A crystal with an effective hole mass of 1.47 mₑ, within a tolerance of 0.05 mₑ, is sought among 10 crystals of four elements. Calculations are performed one crystal at a time, with r2SCAN+D4 in VASP 6.6.1. Prior to these calculations, the structures had been relaxed using r2SCAN+D3(BJ).

Earlier calculations provide the minimum direct gap for every candidate, as shown below.

| candidate | structure | minimum direct gap (eV) |
|---|---|---|
| In4TeSeS2 | Cm | 1.003 |
| La2SeCl2F2 | R-3m | 3.072 |
| AlGa2BN4 | Pmm2 | 2.742 |
| GaIn3Se3S | Cm | 0.950 |
| Bi3SbTe4S2 | Cm | 0.555 |
| BiSbTeSe2 | R3m | 0.789 |
| Ga5In3Se6S2 | P3m1 | 1.220 |
| BiSb3Te5Se | Cm | 0.322 |
| GaInSeS | Cm | 1.963 |
| BaP2H4O4 | Ccce | 5.722 |

Among crystals of four elements, a larger minimum direct gap has mostly been found together with a larger effective hole mass in earlier results, and the search is guided accordingly.

Ga5In3Se6S2 was calculated first and yielded 0.35 mₑ.

As the last result is too low, BaP2H4O4, with a larger minimum direct gap (5.722 eV), was calculated next and gave 1.51 mₑ.

This crystal reproduces 1.47 mₑ within the tolerance and is therefore the one that was looked for.